# Tin-doped crystals that contain sulfur with a desired substitution energy

This search identifies, among 13 tin-doped crystals that contain sulfur, a crystal whose substitution energy equals 2.04 eV within 0.09 eV, calculating one candidate at a time (PET-OMat-S, UPET 0.3.1). Each candidate's change in volume per atom, taken from earlier calculations, is listed in the table.

| candidate | crystal structure | defect | change in volume (%) |
|---|---|---|---|
| SrAlGaS4 | P4/nbm | Sn-doped, cell of 28 atoms | 2.19 |
| LiAlS2 | R3m | Sn-doped, cell of 28 atoms | 3.67 |
| Zn2GaCuS4 | I-42m | Sn-doped, cell of 32 atoms | 2.23 |
| AlInS3 | R32 | Sn-doped, cell of 30 atoms | 0.58 |
| B2TeS2 | I4_1md | Sn-doped, cell of 30 atoms | 6.72 |
| Ag3SbS3 | R3c | Sn-doped, cell of 42 atoms | -0.66 |
| Na3AsS4 | I-43m | Sn-doped, cell of 32 atoms | 2.03 |
| Ga2Ag2TeS3 | C2 | Sn-doped, cell of 32 atoms | 2.10 |
| NiS2 | Pa-3 | Sn-doped, cell of 24 atoms | 6.98 |
| Al2Hg3S6 | R3 | Sn-doped, cell of 33 atoms | 2.36 |
| PtS | P4_2/mmc | Sn-doped, cell of 32 atoms | 2.08 |
| MnZnS2 | P3m1 | Sn-doped, cell of 36 atoms | 1.95 |
| Ga3SbS4 | I4/mmm | Sn-doped, cell of 32 atoms | -0.31 |

Earlier results show that tin-doped crystals that contain sulfur with a larger change in volume per atom mostly have a higher substitution energy. The selection follows this trend.

We start with Sn-doped AlInS3, whose substitution energy comes out as 0.77 eV. The result falls short of the target. Next is Sn-doped LiAlS2, with a larger change in volume per atom of 3.67 %, which yields 2.10 eV. With this result, the crystal matching 2.04 eV is found.